**A target elastic constant C11 among crystals that contain vanadium**

This search covers 11 crystals that contain vanadium. The target is an elastic constant C11 of 250 GPa, within 20 GPa. PET-OMat-S calculations in UPET 0.3.1 are run for one candidate at a time.

Earlier calculations provide one volume per atom per candidate. The table lists these values.

```
candidate  structure  volume per atom (Å³)
ZrVN2           R-3m                 10.54
Ti2VPt       Heusler                 15.18
VIn2CS         P-6m2                 19.33
VTlO3            R-3                 24.96
Li6VBr8        Fm-3m                 22.29
Ti2Nb2VN5       I4mm                 10.14
V4MoAs4C        P3m1                 14.06
Zr2VC       P6_3/mmc                 16.29
NbV4MoC6       P-6m2                  9.84
VTlC2            R3m                 14.84
V3Al3P8           R3                 22.10
```

Within crystals that contain vanadium, the volumes per atom and elastic constants C11 from earlier results mostly move in opposite directions. A larger volume per atom thus points to a lower elastic constant C11. This guides which candidate is tried next.

The first candidate is Ti2Nb2VN5. Its elastic constant C11 comes out as 468 GPa. The value is above the target. The next candidate needs a larger volume per atom. Zr2VC has 16.29 Å³ and gives 204 GPa. A straight line through the last two results puts the target at a volume per atom of about 15.22 Å³. Of the crystals left, Ti2VPt comes nearest with 15.18 Å³, and it gives 228 GPa. From a linear estimate through the last two points, the target lies at a volume per atom of about 14.16 Å³. V4MoAs4C, at 14.06 Å³, comes closest and returns 241 GPa. The tolerance is met by this crystal. The search took four runs in total.